### Selecting from crystals that contain tin by formation energy

This example searches 16 crystals that contain tin for a formation energy of -2.477 eV/atom, within 0.080 eV/atom. Using VASP with PBEsol, we calculate the candidates one by one. The following table lists the candidates together with their mean atomic mass, which is already known.

| candidate | mean atomic mass (u) |
|---|---|
| SnPb2TeSe2 (Immm) | 136.44 |
| Ni2AuSn (Ama2) | 108.27 |
| ZrGeSn2O8 (Pm) | 44.11 |
| HfSnS4 (I-4) | 70.91 |
| SnO2 (P6_3/mmc) | 50.24 |
| KLaSnBiO6 (F-43m) | 60.17 |
| ZnCu3SiSn3P8 (C2) | 55.50 |
| Sc2Ni2SnSe (R3m) | 67.50 |
| In2CuAuSn4 (P-3m1) | 120.62 |
| Si3SnO8 (Imm2) | 27.58 |
| CuAgSn (I4mm) | 96.71 |
| TiGe2SnO6 (P4/mmm) | 40.78 |
| HfSnCO (R3m) | 81.30 |
| La2SnPbO6 (P4/mmm) | 69.97 |
| SiSn3O8 (Cmmm) | 42.68 |
| Sn4PbTe5 (I4/mmm) | 132.00 |

Among crystals that contain tin, earlier results show a general pattern: where the mean atomic mass is higher, the formation energy is mostly higher as well. This helps guide the search.

The first candidate is La2SnPbO6, with a formation energy of -1.917 eV/atom. This is above the target. A lower mean atomic mass should help. SnO2 has a mean atomic mass of 50.24 u, and its result is -1.244 eV/atom. With SnO2, the value moved away from the target rather than towards it. The mean atomic mass alone does not decide the outcome, so the search goes on. Since the value was too high, I went for Si3SnO8, with a lower mean atomic mass of 27.58 u. It came out at -2.449 eV/atom. This crystal therefore meets the target, and the search stops after three runs.